# Finding the share of S replaced by Te that gives Cd4SeS3 (Cm) the formation energy we want

At what share of S replaced by Te does the formation energy of Cd4SeS3 (Cm) reach −0.6391 eV/atom, to within 0.0060 eV/atom? In this example we answer that question with HSE06 calculations in VASP. Only the following settings are available for the runs: 0, 33.3, 66.7 and 100 %.

The first run, at 33.3 %, gives −0.6775 eV/atom. That is too low, and a single run cannot tell us which way to go, so we make a second run at 100 %. It gives −0.6142 eV/atom. Using a linear estimate based on the last two runs, the target should lie at about 74 %. We try 66.7 %, the nearest available setting, which gives −0.6364 eV/atom. That is close enough to the target of −0.6391 eV/atom, and we can stop.